This search looks for the pressure at which the density of Na2Pb2I3Cl3 (P-4m2) comes to 3.781 g/cm³, within 0.020 g/cm³, using PBE in Quantum ESPRESSO. Our setup supports runs at 0, 0.5, 1 and 2 GPa only.

At 1 GPa, the first calculation yields 3.887 g/cm³. Because pressure raises the density, a result that is too high points to 0.5 GPa as the next setting. That run gives 3.788 g/cm³. This lies within the tolerance of the target, so the search ends here.